Target: a strain normal to the plane of 4.0 % for CoAs (Pnma), within 0.4 %, set by biaxial strain in the (001) plane. Runs use SevenNet-l3i5 in SevenNet 0.13.0. The accessible settings are limited to -3, -1.5, +1.5 and +3 %.

Starting at -1.5 % gives 2.0 %.

Because a crystal that is stretched in a plane usually gets thinner across it, a value that is too low calls for a move to -3 %. That setting gives 4.2 %.

The result is within the tolerance, so the search stops here, after two runs.

Between the runs, interpolation gives 4.0 % at about -2.86 %.